## Determination of the share of P replaced by N at which BP (zinc blende) reaches a target mean nearest-neighbour distance

This search determines the share of P replaced by N that brings the mean nearest-neighbour distance of BP (zinc blende) to 1.7705 Å, within 0.0200 Å. Calculations use LDA and are performed in CP2K 2026.2. Runs are available only at the following settings: 0, 25, 50, 75 and 100 %.

Run 1, at 50 %: 1.7166 Å.

The value is too low, and the direction of change is not yet known. A second run at 25 % gives 1.7707 Å.

This value lies within the tolerance around the target of 1.7705 Å, so the search stops here.

The exact target value of 1.7705 Å lies at about 25.1 %, according to interpolation between runs.